Search among crystals that contain antimony for a target net spin moment per atom

Which of 8 crystals that contain antimony has a net spin moment per atom of 1.195 μB, within 0.050 μB? The net spin moment per atom is calculated one candidate at a time with LDA in GPAW 26.7.0. Before these calculations, all structures had been relaxed with PBE. For each candidate, the density of states near the Fermi level from earlier calculations is shown in the table.

```json
[
  {"candidate": "MnSb (NiAs type)", "DOS within 0.2 eV of the Fermi level (states/eV per atom)": 1.2},
  {"candidate": "FePtSb (P-62m)", "DOS within 0.2 eV of the Fermi level (states/eV per atom)": 1.4},
  {"candidate": "Mn2CoCuSb2 (R3m)", "DOS within 0.2 eV of the Fermi level (states/eV per atom)": 0.3},
  {"candidate": "Co2Cu2SbAs (P4mm)", "DOS within 0.2 eV of the Fermi level (states/eV per atom)": 0.8},
  {"candidate": "MnPtSb (half-Heusler)", "DOS within 0.2 eV of the Fermi level (states/eV per atom)": 0.3},
  {"candidate": "Mn2FeCuSb2 (R3m)", "DOS within 0.2 eV of the Fermi level (states/eV per atom)": 0.5},
  {"candidate": "TiMnSb2 (P-3m1)", "DOS within 0.2 eV of the Fermi level (states/eV per atom)": 0.9},
  {"candidate": "FeSbAsS (P4/nmm)", "DOS within 0.2 eV of the Fermi level (states/eV per atom)": 0.8}
]
```

Among crystals that contain antimony, earlier results link a higher density of states near the Fermi level to a smaller net spin moment per atom in most cases. We use this to choose. First candidate: Co2Cu2SbAs. Result: 0.044 μB. To bring the value up, a crystal with a lower density of states near the Fermi level is chosen. This is Mn2CoCuSb2 (0.3 states/eV per atom), which gives 1.333 μB. Linear estimate: a density of states near the Fermi level of about 0.4 states/eV per atom. Nearest candidate left: Mn2FeCuSb2, with 0.5 states/eV per atom. Result: 1.167 μB. The result for Mn2FeCuSb2, 1.167 μB, lies within tolerance of the target. The search ends here.